At what share of Pb replaced by Hf does the band gap of Si3Pb3N8 (P-6) come to 0.82 eV, within 0.10 eV? Calculations with PBE in Quantum ESPRESSO 7.5 answer this. Values exist only at 0, 33.3, 66.7 and 100 %, with no intermediate settings.

Run one, at 100 %, gives 2.26 eV. The next run uses 33.3 % and gives 0.46 eV. It lies on the only remaining side, because the first run, at an extreme setting, was too high. With the target bracketed by 33.3 % and 100 %, a run at 66.7 % yields 0.75 eV. The result matches the target of 0.82 eV within the tolerance, so the search ends after three runs.